One by one, 15 crystals of space group P2_13 are calculated with PBE in VASP, with the goal of finding a maximum zone-centre phonon frequency without LO shift of 350.38 cm⁻¹ within 9.00 cm⁻¹.

We start from the mean atomic mass of the candidates, which is known and listed here.

```
candidate	mean atomic mass (u)
AlPt	111
AlAg	67
RuSi	65
PtSi	112
SiO2	20
OsSi	109
FeSi	42
IrSi	110
NiSi	43
AlCo	43
PdSi	67
PtGe	134
RuGe	87
RhSi	65
CoGe	66
```

The choice of candidates is guided by earlier results for crystals of space group P2_13, in which a higher mean atomic mass usually came with a lower maximum zone-centre phonon frequency without LO shift.

The first candidate is OsSi, and its maximum zone-centre phonon frequency without LO shift comes out as 469.08 cm⁻¹.

Since the value is too high, we move to a crystal with a higher mean atomic mass, namely PtGe at 134 u. Its result is 180.38 cm⁻¹.

The last two results, joined by a straight line, point to a mean atomic mass of about 119 u. We take PtSi, whose mean atomic mass of 112 u is closest, and obtain 289.01 cm⁻¹.

A straight line through the last two results puts the target at a mean atomic mass of about 100 u. Among the remaining candidates, IrSi comes nearest, at 110 u, and it gives 341.55 cm⁻¹.

That crystal meets the target within the tolerance, so the search concludes here, having taken four runs.